# Tuning the volume per atom of LaNi2Sn2 (I4/mmm) by pressure

The question here is the pressure at which the volume per atom of LaNi2Sn2 (I4/mmm) comes to 18.548 Å³, within 0.060 Å³. It is answered by calculations with LDA in VASP. Calculations can be done at 0, 2, 4 and 8 GPa and at no other setting.

At 2 GPa, the first run gives 19.390 Å³. It is known that pressure lowers the volume per atom. With the current value too high, the search continues at 8 GPa, which yields 18.522 Å³. This agrees with 18.548 Å³ to within the tolerance, and the search is complete. Between the runs, an interpolation gives about 7.82 GPa as the setting for exactly 18.548 Å³.